We look for the strain along [110] under uniaxial stress at which Al3InN4 (Pm-3m) has a mean nearest-neighbour distance of 2.090 Å, within 0.002 Å. All runs use LDA in VASP. Only the settings -3, -2, -1 and 0 % are available for runs.

Run 1 at 0 % gives 2.112 Å. The value so far is too high. Since stretching a crystal usually moves its atoms apart, the next run used -1 %, which gave 2.101 Å. The last two runs, joined by a straight line, point to about -2.0 %. The nearest setting available is -2 %, which gives 2.090 Å. This is within tolerance of the target, so the search ends.